### Finding the biaxial strain in its plane that gives ZrHfS4 (single layer) a wanted ionisation energy

The question is which biaxial strain in its plane gives ZrHfS4 (single layer) an ionisation energy of 6.62 eV, allowing a deviation of 0.01 eV. I answer it with SIESTA, at the PBE level. Only the settings 0, +0.75, +1.5 and +3 % are open to calculation.

At 0 % the result is 6.45 eV.

The first run used a setting at one end of the available range, and its result was too low. Only the settings on one side of it are left, so I run +0.75 % next. It gives 6.50 eV.

Drawing a straight line through the two latest results, I expect the target at roughly +2.55 %. The nearest setting I can use is +3 %. It gives 6.63 eV.

This result lies close enough to 6.62 eV, and the search ends after three runs.